**Determination of the share of Ag replaced by Na at which AgBr (rock salt) attains a given mean nearest-neighbour distance**

At what share of Ag replaced by Na does the mean nearest-neighbour distance of AgBr (rock salt) come to 2.8737 Å? A result within 0.0060 Å is accepted, and each run is made with PET-OMAD-S in UPET. It is assumed that runs are possible at 0, 50, 75 and 100 % and at no other settings.

A starting value of 2.9200 Å is obtained at 75 %. This is too high, and from a single run the direction of the next step cannot be known. A second run is therefore made at 50 %, giving 2.8773 Å. The result agrees with the target within the tolerance, so the search is stopped after two runs.